The biaxial strain in the (0001) plane at which BN (P-6m2) reaches a target maximum zone-centre phonon frequency without LO shift

At which biaxial strain in the (0001) plane does the maximum zone-centre phonon frequency without LO shift of BN (P-6m2) come to 1455.6 cm⁻¹? We accept results within 7.0 cm⁻¹. The calculations use r2SCAN+rVV10 in VASP. Only the following settings are possible for the runs: -2.4, -1.6, -0.8 and 0 %.

We begin with a run at −0.8 %. It gives 1411.9 cm⁻¹. That is too low. To find out which way to go, we make a second run at −2.4 %. The result is 1505.0 cm⁻¹. From the last two runs, a straight line puts the target near −1.55 %. We use −1.6 %, which is nearest. This gives 1457.9 cm⁻¹. So the target of 1455.6 cm⁻¹ is met within the tolerance. It took three runs.